### Search among crystals of space group Pmmn that contain oxygen for a target volume per atom

The question was which of 8 crystals of space group Pmmn that contain oxygen has a volume per atom of 14.26 Å³, within 0.20 Å³. We calculated the volume per atom for one candidate at a time with PET-OMat-S in UPET 0.3.1. The candidates and their already known mean atomic masses were as follows.

| candidate | mean atomic mass (u) |
|---|---|
| ZrHfO4 | 55.62 |
| MgZnO2 | 30.42 |
| Ta2O5 | 63.13 |
| HfNbO4 | 55.90 |
| HfTiO4 | 48.39 |
| HfGeO4 | 52.52 |
| Nb2O5 | 37.97 |
| Li2VAlO4 | 19.48 |

We used a trend from earlier results for crystals of space group Pmmn that contain oxygen: those with a higher mean atomic mass mostly have a larger volume per atom. For Li2VAlO4, the first candidate, the result was 10.17 Å³. This was too low, so a crystal with a higher mean atomic mass came next: HfGeO4, whose mean atomic mass is 52.52 u. It gave 10.88 Å³. Too low. The next candidate, Ta2O5, had a higher mean atomic mass of 63.13 u and came out at 14.14 Å³. This was the crystal we were looking for, so the search ended after three runs.